This search looks for a band gap of 1.136 eV, within 0.080 eV, among 10 crystals of space group I-4m2. Each candidate is calculated in turn with r2SCAN in GPAW 26.7.0.

For each candidate, the formation energy is known from previous calculations. These values are shown below.

```
candidate,formation energy (eV/atom)
SnBi2Se4,-0.325
Zn2CdO3,-1.447
TiNbO4,-3.026
NbSi2BiO8,-2.451
SiGe5,0.009
Lu2TaNbO8,-3.345
BaSrCu4O4,-1.467
Ga2GeTe4,-0.074
TiMoC,-0.470
Ge5C,0.407
```

Earlier results for crystals of space group I-4m2 show that a higher formation energy mostly goes with a smaller band gap. This trend guides the choice of candidates. We start with SnBi2Se4, which gives 0.000 eV. Since the value is below the target, we try Zn2CdO3, with a lower formation energy of -1.447 eV/atom. This gives 0.531 eV. A linear estimate from the last two results suggests a formation energy near -2.725 eV/atom. The closest remaining candidate is NbSi2BiO8, with -2.451 eV/atom. Its result is 1.141 eV. The search is complete after three runs, as this crystal meets the target within the tolerance.